The aim here is to find the strain along [100] under uniaxial stress at which W2MoSi6 (C222) has a transverse strain of 0.29 %, to within 0.03 %, using PBEsol in GPAW 26.7.0. Runs can be carried out at -1.5, -0.75, +0.75 and +1.5 % but not in between or beyond these settings.

Our first run is at +0.75 % and gives -0.14 %. It is well established that a crystal that is stretched in one direction usually shrinks across it. With the current value too low, the sensible next choice is -0.75 %, and it yields 0.15 %. From a linear estimate based on the last two runs, the target lies at about -1.47 %. Running at -1.5 %, the nearest available setting, yields 0.30 %. That meets the target: at -1.5 %, the result is 0.30 %, after three runs in total.

The runs discussed so far are gathered below, listed in the sequence in which they were done.

| strain (%) | transverse strain (%) |
|---|---|
| 0.75 | -0.14 |
| -0.75 | 0.15 |
| -1.5 | 0.30 |